At which biaxial strain in the (0001) plane does the volume per atom of Ti3P2S3 (P-62m) come to 16.628 Å³, within 0.020 Å³? This is determined below with PET-MAD-S 1.6 in UPET 0.3.1. The settings considered here are restricted to -1.5, -1, -0.5 and 0 %.

An initial run is made at 0 % and results in 17.073 Å³. It is known that stretching a crystal usually gives it more volume. With the current value too high, the calculation was therefore repeated at -1 %, which yielded 16.777 Å³.

From a straight line through the two most recent results, the target is expected at about -1.50 %. The run is made at -1.5 %, the nearest available setting, and gives 16.630 Å³. The target is thus reached within the tolerance, and the search was completed after three runs.